Among 8 crystals of space group Cm that contain nitrogen, which one has a volume per atom of 12.46 Å³, within 0.03 Å³? We calculate the volume per atom one candidate at a time with PBEsol+D3(BJ) in SIESTA 5.4.2. We already know the mean atomic mass of all the candidates:

```
candidate   mean atomic mass (u)
Al2InN3                       35
Ga2InN3                       49
Al3GaIn2N6                    39
AlGaInN3                      42
AlGa6As5N2                    61
AlGa3In2N6                    46
SiGeN2O                       29
GaInH6N2F6                    21
```

So, going by earlier results for crystals of space group Cm that contain nitrogen, a higher mean atomic mass mostly means a larger volume per atom, and that is how the candidate is chosen.

1. First up is AlGaInN3, which gives 12.27 Å³.
2. We're below the target, so we pick AlGa3In2N6, whose mean atomic mass of 46 u is higher. That gives 12.45 Å³.

That settles it: this crystal is the one we were looking for.